### Matching a target band gap within a set of sheets that contain platinum

The target is a band gap of 1.926 eV ± 0.070 eV. Among 9 sheets that contain platinum, candidates are calculated one by one using r2SCAN+D3(BJ) (VASP 6.6.1). From earlier calculations, the candidates have the following mean nearest-neighbour distances:

| candidate | form | mean nearest-neighbour distance (Å) |
|---|---|---|
| HfPtS4 | 2 layers | 2.4241 |
| TaPtTe5 | single layer | 2.7255 |
| Pt4SeS7 | single layer | 2.3934 |
| PtSnSe2S2 | 3 layers | 2.4664 |
| PdPtTeS | single layer | 2.4598 |
| TaPtTe2Se2 | single layer | 2.5878 |
| Zr2PtSnS8 | 2 layers | 2.4663 |
| Pt2Sn2SeS7 | single layer | 2.4513 |
| PtSe2 | 3 layers | 2.5096 |

Earlier results for sheets that contain platinum show that a larger mean nearest-neighbour distance mostly accompanies a smaller band gap. This trend guides the choice of candidates.

For PdPtTeS, the first candidate, the calculated band gap is 0.000 eV. The result is too low. Next is a crystal with a smaller mean nearest-neighbour distance: Pt4SeS7, with 2.3934 Å. It gives 1.932 eV. As this result lies within tolerance of the target value, this crystal is the one sought.